### Finding the pressure that gives ScS (rock salt) a target Young's modulus

To find the pressure that brings the Young's modulus of ScS (rock salt) to 178.5 GPa (within 1.0 GPa), I ran a series of PBEsol calculations with VASP 6.6.1. The settings available are 0, 2.5, 5 and 7.5 GPa. No other values can be run.

At 0 GPa the result is 151.4 GPa. Since the opening run sat at an extreme of the available settings and fell short, there is only one direction left to go. The next choice is therefore 5 GPa, which gives 170.1 GPa.

A linear estimate from the last two runs says about 7.2 GPa. So the next run is at 7.5 GPa, the nearest available, giving 178.8 GPa. The result is within the tolerance around the target, which ends the search after three runs.